A search among crystals that contain bromine for a target formation energy

The aim is to identify which of 11 crystals that contain bromine has a formation energy of -1.931 eV/atom, to within 0.070 eV/atom. The formation energy is calculated with MS2 in GPAW 26.7.0, one candidate at a time.

Values of the volume per atom, obtained in earlier calculations, are available for all candidates and are given below.

| candidate | structure | volume per atom (Å³) |
|---|---|---|
| CaMgAsBr | Pmm2 | 32.69 |
| CuBr | P6_3/mmc | 21.58 |
| CuBr | wurtzite | 22.63 |
| Cs4I3Br | Im-3m | 47.45 |
| CuBr | Pa-3 | 20.12 |
| Li3BrCl2 | P-6m2 | 18.08 |
| Cs4IBr3 | Im-3m | 43.03 |
| AgBr | rock salt | 23.93 |
| Na3BrCl2 | P-6m2 | 23.60 |
| CuAgBr2 | P-4m2 | 26.10 |
| CuBr | zinc blende | 22.67 |

Earlier results for crystals that contain bromine show that those with a larger volume per atom mostly have a lower formation energy. This tendency guides the choice of candidates here.

The search begins with CuBr (Pa-3), for which the calculation gives -0.139 eV/atom.

The result is above the target, which points to a crystal with a larger volume per atom. For Cs4IBr3, with a volume per atom of 43.03 Å³, the value obtained is -1.888 eV/atom.

The deviation from the target lies within the tolerance. This crystal is accordingly the one sought, found after two runs.